**Finding the strain along [001] under uniaxial stress that gives Fe3Ni5Pt4 (Pmmm) a chosen density**

Which strain along [001] under uniaxial stress gives Fe3Ni5Pt4 (Pmmm) a density of 13.81 g/cm³? A deviation of up to 0.01 g/cm³ is accepted. The density is calculated with PBEsol in VASP. The choice of setting is limited to -1.2, 0, +1.2 and +2.4 %.

Start at 0 %. This gives 13.91 g/cm³. The value so far is too high. Since stretching a crystal usually lowers its density, the next setting is +1.2 %. It gives 13.87 g/cm³.

By a linear estimate, the target lies at about +3.0 %. The closest available setting is +2.4 %, and it gives 13.81 g/cm³. This is within the tolerance. The search ends.

Below is every run so far, listed in order of execution.

```
strain (%)  density (g/cm³)
0                     13.91
1.2                   13.87
2.4                   13.81
```